Finding the biaxial strain in the (0001) plane that gives SrCaO2 (R-3m) a target volume per atom

The aim is to find the biaxial strain in the (0001) plane that brings the volume per atom of SrCaO2 (R-3m) to 15.35 Å³, within 0.03 Å³. Each run is a rigid-ion Morse calculation in LAMMPS 22 Jul 2025. For reference, the available settings are -2, -1, 0, +1 and +2 %, and no others.

We begin at 0 %, which gives 15.20 Å³. It is known that stretching a crystal usually gives it more volume. With the current value too low, the next setting to try is +2 %, which yields 15.51 Å³.

A linear estimate from the last two runs puts the target near +1.0 %. The closest setting that can be used is +1 %, and it gives 15.35 Å³. The value is now close enough to 15.35 Å³, and the search ends after three runs.